This search targets a minimum direct gap of 2.38 eV (within 0.01 eV) for MgSe (rock salt), varying the shear strain ε_xy. All runs use PBEsol in the unnamed code. Runs can be performed at 0, +0.29, +0.57, +0.86, +1.14, +1.43, +1.71 and +2 %, but not at any intermediate setting.

A first run at 0 % gives 2.51 eV. Starting from an extreme setting, the first result came out too high. This leaves the settings on one side only, and the next run, with +0.29 %, yields 2.48 eV. A linear estimate from the last two results points to about +1.26 %, so we run at +1.14 % and obtain 2.39 eV. This lies within the tolerance, which completes the search.